The target is a band gap of 4.18 eV for La2SO6 (C2/c), with a tolerance of 0.01 eV. We vary the thickness of a film with (001) faces and calculate each setting with PBEsol in VASP 6.6.1. We can run the calculation at 4, 7.9, 11.9 and 15.9 Å, and at no other setting.

A first run at 7.9 Å yields 3.97 eV.

Too low so far. We need a second point to see the trend, and a run at 4 Å gives 4.18 eV. This meets the target of 4.18 eV within the tolerance, so no further runs are needed.